# The strain along [001] under uniaxial stress at which Ba2TaBiO6 (Fm-3m) reaches a target volume per atom

At which strain along [001] under uniaxial stress does the volume per atom of Ba2TaBiO6 (Fm-3m) reach 16.53 Å³, within 0.02 Å³? This is answered by calculations with PBE in VASP 6.6.1. The possible settings for a run are limited to -2, -1, 0, +1 and +2 %, so the answer has to be found among these values.

A first calculation at 0 % returns 16.40 Å³. So far the result is too low. It is known that stretching a crystal usually gives it more volume. The search therefore continues with +2 %, and the calculation returns 16.59 Å³.

From the last two results a linear estimate of +1.4 % follows. The nearest available setting to this is +1 %, which gives 16.49 Å³. No available setting meets the target. The neighbouring settings +1 % and +2 % give results on either side of 16.53 Å³, yet both fall outside the tolerance. Of the two, +1 % comes closest at 16.49 Å³, and linear interpolation places the target at about +1.4 %.